We look among 12 crystals of three elements for one with a mean nearest-neighbour distance of 2.03 Å, within 0.03 Å. The mean nearest-neighbour distance is calculated for one candidate at a time, with HSE06 in the unnamed plane-wave code.

We already know the mean atomic mass of all candidates. The table shows it.

| candidate | structure | mean atomic mass (u) |
|---|---|---|
| Zn5Te2Se3 | R3m | 81.9 |
| Al3Co2Ru | P4/mmm | 50.0 |
| AuSbTe | C2/c | 148.8 |
| HfTiO4 | I4_1md | 48.4 |
| MgZn2P2 | P-3m1 | 43.4 |
| Zr4CN3 | Cmmm | 52.4 |
| CoRu5Sn6 | C2/m | 106.4 |
| FeNiPt2 | P4/mmm | 126.2 |
| Hf3NbN4 | Pmmm | 85.6 |
| CaZrF6 | Fm-3m | 30.7 |
| Al2In3As5 | R3m | 77.3 |
| InAuPd2 | P4/mmm | 131.2 |

In earlier results for crystals of three elements, a larger mean nearest-neighbour distance mostly comes with a higher mean atomic mass. Candidates are chosen with this in mind.

We start with MgZn2P2. It gives 2.49 Å.

This is too high, so a crystal with a lower mean atomic mass is next: CaZrF6, with 30.7 u. It gives 2.04 Å.

The tolerance is met. The search is complete after two runs.